Question: at which pressure does the minimum direct gap of ZnCd2Te3 (I-4m2) reach 0.93 eV, within 0.01 eV? Answered with PBEsol calculations in GPAW 26.7.0. Runs are limited to 0, 1, 2, 3 and 4 GPa.

Initial setting 4 GPa gives 1.04 eV.

The first run used a setting at one end of the available range, and its value came out too high. Only settings on one side remain, so the next run uses 2 GPa. It gives 0.92 eV.

This meets the target within the tolerance, and no further runs are needed.

An interpolation between runs gives about 2.17 GPa for exactly 0.93 eV.